**Which of the crystals of space group P4/mmm comes closest to the wanted Debye temperature**

The goal is a crystal with a Debye temperature of 500 K, within 20 K, from among 14 crystals of space group P4/mmm. Each candidate is computed separately using PBEsol in the unnamed code.

The mean atomic mass of each candidate is already known and is listed below.

```json
[
  {"candidate": "Y2Sc5AlN8", "mean atomic mass (u)": 33.85},
  {"candidate": "ZrHfAsC", "mean atomic mass (u)": 89.16},
  {"candidate": "Ca6SiGeO2", "mean atomic mass (u)": 37.32},
  {"candidate": "Sr6SiGeO2", "mean atomic mass (u)": 65.84},
  {"candidate": "BaHfZn2", "mean atomic mass (u)": 111.65},
  {"candidate": "NbMo5", "mean atomic mass (u)": 95.44},
  {"candidate": "SrZrAl2O6", "mean atomic mass (u)": 32.88},
  {"candidate": "Ti3Al2W", "mean atomic mass (u)": 63.57},
  {"candidate": "Ba6SiGeO2", "mean atomic mass (u)": 95.67},
  {"candidate": "Zr2TiNbN4", "mean atomic mass (u)": 47.41},
  {"candidate": "Al4CuRh5", "mean atomic mass (u)": 68.60},
  {"candidate": "NiRuSi4", "mean atomic mass (u)": 45.35},
  {"candidate": "Cu2PtW", "mean atomic mass (u)": 126.50},
  {"candidate": "HfTiPC", "mean atomic mass (u)": 67.34}
]
```

The choice is guided by earlier results for crystals of space group P4/mmm. In these, a higher mean atomic mass mostly accompanies a lower Debye temperature.

Sr6SiGeO2 is calculated first and gives a Debye temperature of 342 K. To raise the value, a candidate with a lower mean atomic mass is taken: Ca6SiGeO2, at 37.32 u. The result is 504 K. This crystal is the one sought, and the search ends.